We want to find the number of layers that brings the electron affinity of MoS2 (P6_3/mmc) to 3.63 eV, give or take 0.01 eV, using PBE0@PBE in GPAW. All calculations start from structures relaxed earlier with rev-vdW-DF2. Runs can be done at 1, 2, 3 and 5 layers, but not at any setting in between or beyond.

The search begins at 5 layers, with a result of 3.70 eV.

The first run used the setting at one end of the range, and its value came out too high. That leaves only settings on one side, so the next run uses 3 layers. It gives 3.63 eV. That falls close enough to 3.63 eV, and the search is done.